### Matching a required band gap within crystals of space group Ama2

Of 12 crystals of space group Ama2, which reaches a band gap of 0.94 eV, within 0.10 eV? Calculations with HSE06@PBE in GPAW answer this, one candidate at a time. The crystal structures had been relaxed with r2SCAN before these calculations. Each candidate is listed with its known mean atomic mass:

```json
[
  {"candidate": "Ga2HgS4", "mean atomic mass (u)": 67},
  {"candidate": "Ag2GePbSe4", "mean atomic mass (u)": 101},
  {"candidate": "CsAg2Br2Cl", "mean atomic mass (u)": 91},
  {"candidate": "SiO2", "mean atomic mass (u)": 20},
  {"candidate": "BaMgSe2O7", "mean atomic mass (u)": 39},
  {"candidate": "Ag2GePbS4", "mean atomic mass (u)": 78},
  {"candidate": "BaMgTe2O7", "mean atomic mass (u)": 48},
  {"candidate": "In2PbO4", "mean atomic mass (u)": 72},
  {"candidate": "BaMgS2O7", "mean atomic mass (u)": 31},
  {"candidate": "LiHS", "mean atomic mass (u)": 13},
  {"candidate": "In2CdTe4", "mean atomic mass (u)": 122},
  {"candidate": "In2CdS4", "mean atomic mass (u)": 67}
]
```

For crystals of space group Ama2, earlier results link a higher mean atomic mass to a smaller band gap in most cases. The choice follows this rule.

First candidate: CsAg2Br2Cl. Its band gap comes out as 3.42 eV.

This is too high, so the next candidate has a higher mean atomic mass: In2CdTe4, with 122 u. It gives 0.97 eV.

That is close enough to the target, and this crystal is the one looked for.